To find which of 16 crystals of space group Imma has a bulk modulus of 109.2 GPa within 7.0 GPa, I calculated the bulk modulus for one candidate at a time with PBEsol in VASP.

From earlier calculations we already know the formation energy of each candidate:

| candidate | formation energy (eV/atom) |
|---|---|
| Si2Sn | 0.25 |
| WSnTe4 | 0.02 |
| YAlO3 | -3.45 |
| MgAl2O4 | -3.05 |
| Sr3SiS | -0.98 |
| CdAl2O4 | -2.35 |
| ZrHfSi2S2 | -1.29 |
| Sr3SiO | -1.39 |
| BaPbO3 | -1.80 |
| HfSnS4 | -0.95 |
| MgScGaO4 | -2.78 |
| CsSnI2Br | -1.20 |
| Mg2H3F | -1.03 |
| ScAlO3 | -3.32 |
| LaAlO3 | -3.45 |
| K2Li2SeS | -1.23 |

For crystals of space group Imma, previous results suggest that the formation energy and the bulk modulus tend to move in opposite directions. So a candidate with a higher formation energy is likely to have a lower bulk modulus.

The first candidate is CsSnI2Br, and its bulk modulus comes out at 18.9 GPa. We are below the target, so I chose MgScGaO4, which has a lower formation energy (-2.78 eV/atom). The calculation gives 161.8 GPa. A straight line through the last two results puts the target at a formation energy of about -2.20 eV/atom. Of the remaining candidates, CdAl2O4 comes nearest (-2.35 eV/atom), and it gives 190.1 GPa. That goes against the rule of thumb: CdAl2O4 is further from the target, so the formation energy alone doesn't decide it. We are above the target, so I chose K2Li2SeS, which has a higher formation energy (-1.23 eV/atom). The calculation gives 27.8 GPa. The linear estimate through the last two runs is a formation energy near -1.79 eV/atom. The best match left is BaPbO3, with -1.80 eV/atom, giving 113.5 GPa. So this crystal is the one, found after five runs.